# Screening crystals that contain gallium for a target band gap

We search 9 crystals that contain gallium for a band gap of 1.28 eV, allowing 0.10 eV. The candidates are calculated one after another with AM05, using SIESTA. Before these calculations, the structures had been relaxed with r2SCAN.

The mean atomic mass of every candidate is already known and is listed below.

| candidate | mean atomic mass (u) |
|---|---|
| GaNi5As (P4/mmm) | 63 |
| Sc3ZnGaCdO8 (R3m) | 36 |
| YScGaN3 (Imm2) | 41 |
| Mg2Al3GaO8 (R-3m) | 23 |
| ZrGa2 (Cmmm) | 77 |
| Ga2InAsP2 (Cc) | 65 |
| Ti2GaC (P6_3/mmc) | 44 |
| Ga2O3 (R-3c) | 37 |
| GaInO3 (R32) | 47 |

Earlier results for crystals that contain gallium show that those with a higher mean atomic mass mostly have a smaller band gap. This guides the choice.

The search starts with Mg2Al3GaO8, which gives 4.52 eV.

Since the value is too high, we choose GaNi5As, whose mean atomic mass is higher, at 63 u. Its result is 0.00 eV.

From a straight line through the two latest results, we expect the target near a mean atomic mass of 52 u. The nearest remaining candidate is GaInO3, with 47 u, which gives 1.58 eV.

The search therefore ends without a match. Taken together, the results so far and the rule that guided the search place the mean atomic mass of the wanted crystal between 47 u and 63 u, yet none of the untried candidates falls in that range. The nearest value came from GaInO3, at 1.58 eV. This conclusion rests on three runs.